## Finding the share of Hf replaced by Zr that gives HfS2 (R-3m) a chosen band gap

At which share of Hf replaced by Zr does the band gap of HfS2 (R-3m) reach 1.08 eV, within 0.01 eV? We answer this with r2SCAN+D3(BJ) calculations in VASP 6.6.1. Our calculations admit no settings other than 0, 25, 50, 75 and 100 %.

We begin at 0 % and obtain 1.28 eV. An extreme setting starts the search, and its result exceeds the target. This leaves candidates on one side only. Among them, 50 % comes next and gives 1.14 eV. The last two runs, joined by a straight line, point to roughly 71 %. We choose 75 %, the nearest available setting, and find 1.10 eV. The last step goes the right way but not far enough, so we move on to 100 %. It gives 1.08 eV. With this value inside the tolerance, the search stops. It takes four runs in all.